The lattice parameter a of NiSi (Pnma) was to be brought to 5.312 Å, within 0.006 Å, by choosing the share of Ni replaced by Fe. Each run used PBE in VASP. Runs were possible only at 0, 6.25, 12.5 and 25 %.

The first run, at 12.5 %, gave 5.293 Å.

The value was below the target. With a single run the direction was unknown, so a second run followed at 0 %, giving 5.197 Å.

The value went the wrong way. The run at 25 %, on the other side, gave 5.313 Å.

The result fell inside the tolerance, so no further runs were made. The search took three runs.